### Searching crystals of space group P-4m2 for a target minimum direct gap

Search among 14 crystals of space group P-4m2 for a minimum direct gap of 3.3 eV within 0.2 eV, calculating one candidate at a time with G0W0@PBEsol in VASP 6.6.1. Geometries come from an earlier relaxation with PBEsol.

The candidates, with mean atomic mass as already known:

\begin{tabular}{lr}
\hline
candidate & mean atomic mass (u) \\
\hline
Al2Ga2As3P & 56 \\
Hf2SiGeO8 & 49 \\
Ti2Pt2SiGe & 98 \\
ScAlGa2N4 & 33 \\
AlGa3As2P2 & 56 \\
ZrHfN2F2 & 56 \\
ScInN2 & 47 \\
GeSiC2 & 31 \\
ScNbO4 & 34 \\
AlBN2 & 16 \\
ZrHfSe4 & 98 \\
ZnPbS2 & 84 \\
ZrHfS4 & 66 \\
ZrHfO4 & 56 \\
\hline
\end{tabular}

The choice is guided by earlier results for crystals of space group P-4m2: where the mean atomic mass is higher, the minimum direct gap is mostly smaller.

The first candidate, AlGa3As2P2, gives 1.8 eV.

That is too low, so the next candidate has a lower mean atomic mass: ScNbO4, with 34 u. It gives 3.4 eV.

That meets the target. The search ends with this crystal after two runs.